This search concerns Cd4Te2SeS (Pmm2): which share of Cd replaced by Zn gives a density of 5.227 g/cm³, within 0.010 g/cm³? Each run is a MACE-MPA-0 calculation in MACE 0.3.16. The settings available for the runs are 0, 25, 50, 75 and 100 %, and no others.

Run one is at 100 %. It gives 5.048 g/cm³. The value from the first run, made at the extreme setting, is too low. With only one direction left, we take 75 % next. The result is 5.125 g/cm³. A straight line through the last two runs reaches the target at about 42 %. The nearest available setting is 50 %, which gives 5.201 g/cm³. The value moved toward the target without reaching it, so we continue to 25 % and get 5.232 g/cm³. The value lies within the tolerance of the target, so no further runs are needed.